The aim here is to find the share of Cu replaced by Ag that gives CuSn (NiAs type) a mean nearest-neighbour distance of 2.7408 Å, within 0.0040 Å. I ran the calculations with HSE06 in the unnamed code. Runs can be done at 0, 33.3, 66.7, 83.3 and 100 % and at no other setting.

I started at 83.3 %, which gave 2.7525 Å. The result lies above the target, but one run says nothing about the direction, so I added a run at 33.3 %. That gave 2.6412 Å. The target is enclosed by the results at 33.3 % and 83.3 %, so the next run was at 66.7 %. That gave 2.7426 Å. Since this lies within the tolerance, no further runs were needed. The search took three runs in total.